**Searching among sheets that contain tin for a wanted work function**

Which of 13 sheets that contain tin has a work function of 5.953 eV, within 0.040 eV? We calculate the work function one candidate at a time with LDA in GPAW.

From earlier calculations, the mean nearest-neighbour distance of each candidate is already known:

| candidate | mean nearest-neighbour distance (Å) |
|---|---|
| SnTe2 | 2.905 |
| TiSnSeS3 | 2.455 |
| TiSnSe2S2 | 2.477 |
| TiSnS4 | 2.439 |
| VSnS4 | 2.372 |
| HfSnSe4 | 2.651 |
| NbSnS4 | 2.466 |
| HfSnSe2S2 | 2.572 |
| ZrHfSn2Se8 | 2.652 |
| In2SnTe4 | 2.920 |
| TaSnSe2S2 | 2.497 |
| ZrSnSe2S2 | 2.585 |
| Zr2PtSnTe8 | 2.752 |

Among sheets that contain tin, a larger mean nearest-neighbour distance has mostly gone with a smaller work function in earlier results, and this guides which candidate we try.

First up is TiSnSeS3, which gives 6.172 eV. The value is above the target. A larger mean nearest-neighbour distance is therefore sought, and HfSnSe2S2 (2.572 Å) is calculated next, giving 6.018 eV. A linear estimate based on the last two results gives a mean nearest-neighbour distance of about 2.621 Å. The closest remaining candidate, HfSnSe4 with 2.651 Å, gives 5.980 eV. This crystal meets the target, and the search ends after three runs.